In this example we ask at which pressure the volume per atom of SrO (CsCl type) reaches 14.35 Å³, within 0.10 Å³. We answer the question with calculations using r2SCAN in VASP 6.6.1. In the present case, a calculation can be run at 0, 5, 10, 15 and 20 GPa only.

We begin at 0 GPa and obtain 15.05 Å³. The value so far is too high. We know that pressure lowers the volume per atom, so the next setting to try is 5 GPa. It gives 14.39 Å³. This lies within the tolerance, and we stop the search at this point.